# The strain normal to the plane of Mg2Ga3InO8 (R-3m) as a function of the biaxial strain in the (0001) plane

At which biaxial strain in the (0001) plane does the strain normal to the plane of Mg2Ga3InO8 (R-3m) reach -0.496 %, within 0.100 %? We answer this with a series of MACE-MPA-0 calculations in MACE. Runs were possible at -1.6, -0.8, +0.8 and +1.6 % and at no other settings, which limits the question to these points.

Starting at +1.6 %, the calculation returns -0.968 %. The value so far was too low. Because a crystal that is stretched in a plane usually gets thinner across it, the next run used +0.8 %, which gave -0.488 %.

The search ends at +0.8 %, where the result of -0.488 % meets the target of -0.496 %, after two runs. By interpolation between the runs, the setting for exactly -0.496 % is about +0.813 %.